Finding the strain along [010] under uniaxial stress that gives MnI2 (C2/m) a target transverse strain

Goal: a transverse strain of 0.405 % for MnI2 (C2/m), within 0.040 %, by varying the strain along [010] under uniaxial stress. All runs use rev-vdW-DF2 in VASP. Runs are possible only at -1.6, -0.8, +0.8 and +1.6 %.

At −0.8 %, the first calculation gives 0.193 %. It is known that a crystal that is stretched in one direction usually shrinks across it. As the value so far is too low, −1.6 % is chosen next and yields 0.392 %. This meets the target 0.405 % within the tolerance. The search ends here, after two runs.